Pressure and the maximum zone-centre phonon frequency without LO shift of AlRh (CsCl type)

The task for AlRh (CsCl type) is to find the pressure that brings its maximum zone-centre phonon frequency without LO shift to 296.80 cm⁻¹, within 0.80 cm⁻¹, using r2SCAN calculations in VASP. Available settings for the runs: 0, 1.5, 3 and 6 GPa, and no others.

Starting point 3 GPa yields 301.55 cm⁻¹. Above target so far. To find out which way to go, the next run is at 6 GPa and gives 309.77 cm⁻¹. Drawing a straight line through the two latest results puts the target at about 1.3 GPa, so 1.5 GPa is used as the nearest available setting. Result: 297.22 cm⁻¹. This meets the tolerance. Search finished.